Using VASP with PBEsol, we search for the biaxial strain in the (001) plane at which PdPtSi2 (P2_1/m) reaches a mean nearest-neighbour distance of 2.407 Å, within 0.001 Å. Calculations are available only at the following settings: -3, -2, -1 and 0 %.

Our starting point is 0 %, which gives 2.426 Å. The value so far is too high. Since stretching a crystal usually moves its atoms apart, the next setting should lie on the side this indicates, so we try -2 %. It gives 2.413 Å.

Taking the last two runs and joining them with a straight line, we expect the target at roughly -2.9 %. The closest available setting, -3 %, gives 2.406 Å. The result lies within the tolerance, so no further runs are needed.

For reference, the runs described above are collected in the following table, in the order they were carried out.

| strain (%) | mean nearest-neighbour distance (Å) |
|---|---|
| 0 | 2.426 |
| -2 | 2.413 |
| -3 | 2.406 |